Identifying a crystal of specified volume per atom among crystals that contain arsenic

This search examines 9 crystals that contain arsenic for a volume per atom of 23.4 Å³, with a tolerance of 0.3 Å³. Each candidate is calculated individually with LDA, using SIESTA 5.4.2. For all candidates, the mean atomic mass is available in advance, as shown below.

```
candidate              mean atomic mass (u)
AlGa2BAs4 (Pm)                           60
AlGa4Sb2AsP2 (Cm)                        69
PbAs2O6 (P-31m)                          50
LiMgAs (half-Heusler)                    35
In5As3P2 (Cm)                            86
Ga2AsP (P3m1)                            61
GaInBiAs (R3m)                          117
Ga4AsP3 (P-43m)                          56
Na2Li2AsBr (R3m)                         36
```

In earlier results for crystals that contain arsenic, the crystals with a higher mean atomic mass mostly also have a larger volume per atom. The search makes use of this.

The first candidate is LiMgAs, with a calculated volume per atom of 19.1 Å³.

Since the result is too low, the search moves to a higher mean atomic mass. The candidate Ga4AsP3, whose mean atomic mass is 56 u, gives 20.6 Å³.

Drawing a straight line through the two most recent results, one expects the target at a mean atomic mass of roughly 95 u. Among those left, In5As3P2 (86 u) is nearest, and its result is 26.6 Å³.

A linear estimate from the last two results places the target near a mean atomic mass of 70 u. The nearest remaining candidate is AlGa4Sb2AsP2, with 69 u, which yields 23.4 Å³.

It is thus the crystal that was sought, and the search ends here.